Finding a crystal with a specified shear modulus among crystals of space group C2/m that contain tin

Which of 13 crystals of space group C2/m that contain tin reaches a shear modulus of 4.2 GPa, within 1.0 GPa? We answer by computing candidates in turn with SevenNet-l3i5 in SevenNet 0.13.0. Known values of the mean nearest-neighbour distance, from earlier calculations, are listed for each candidate in the table.

<table>
<tr><th>candidate</th><th>mean nearest-neighbour distance (Å)</th></tr>
<tr><td>Zn2CuSnO4</td><td>1.958</td></tr>
<tr><td>MgZn2CdSn2O8</td><td>2.049</td></tr>
<tr><td>MgZn2SnO4</td><td>2.137</td></tr>
<tr><td>TiSn3Se4S4</td><td>2.574</td></tr>
<tr><td>NiCuPd2Sn4</td><td>2.614</td></tr>
<tr><td>HfSnO4</td><td>2.064</td></tr>
<tr><td>Co2NiCuSn4</td><td>2.553</td></tr>
<tr><td>Sr2RuSnO6</td><td>2.127</td></tr>
<tr><td>Sn5SeS4</td><td>2.920</td></tr>
<tr><td>Na6ZnAlSn</td><td>2.971</td></tr>
<tr><td>CoNi2Sn2S2</td><td>2.320</td></tr>
<tr><td>Lu2Sn2O7</td><td>2.009</td></tr>
<tr><td>HfRuSn2O6</td><td>2.116</td></tr>
</table>

Earlier results for crystals of space group C2/m that contain tin show that a larger mean nearest-neighbour distance mostly goes with a lower shear modulus. This trend guides the choice of candidates.

The first candidate is Sn5SeS4. Its shear modulus comes out as 21.9 GPa. Since the value is above the target, we try Na6ZnAlSn, with a larger mean nearest-neighbour distance of 2.971 Å. This gives 3.5 GPa. This lies within the tolerance, so this crystal is the one looked for.